# Selecting from crystals of space group P6_222 by band gap

Calculations with PBEsol in Quantum ESPRESSO 7.5 are run on 9 crystals of space group P6_222 in turn. The aim is a band gap of 3.57 eV. The tolerance is 0.30 eV.

The following table lists the mean nearest-neighbour distance of each candidate. These values come from earlier calculations.

| candidate | mean nearest-neighbour distance (Å) |
|---|---|
| TaSi2 | 2.56 |
| VSi2 | 2.47 |
| CrC2 | 1.98 |
| NbSi2 | 2.57 |
| BeF2 | 1.55 |
| TiO2 | 1.81 |
| ZnF2 | 1.89 |
| MgF2 | 1.87 |
| CdF2 | 2.11 |

Among crystals of space group P6_222, a larger mean nearest-neighbour distance mostly goes with a smaller band gap. The search uses this to choose the next candidate.

The first candidate is CrC2. Its band gap comes out as 0.00 eV. The value is too low. BeF2 is calculated next, because its mean nearest-neighbour distance of 1.55 Å is smaller. The result is 8.13 eV. Fitting a straight line to the last two results gives a mean nearest-neighbour distance of about 1.79 Å. Of the candidates left, TiO2 is closest, with 1.81 Å. It yields 3.43 eV. The sought crystal has been found. No further candidates are checked.